For TiO (P-62m), we look for the share of Ti replaced by Zr that brings the lattice parameter a to 5.2064 Å, allowing a tolerance of 0.0200 Å. Each run is a calculation with HSE06 in the unnamed plane-wave code. The calculations are limited to a fixed set of settings, namely 0, 16.7, 50, 83.3 and 100 %, and no values in between are available.

The first calculation is done at 16.7 %. It gives 4.9907 Å. That is too low, and from one run we cannot tell which way to go. So we try 0 % as well, which gives 4.9399 Å.

Treating the last two runs as lying on a straight line, the target falls at about 88 %. At 83.3 %, the nearest available setting, we find 5.2123 Å. This is within the tolerance, and the search is complete after three runs.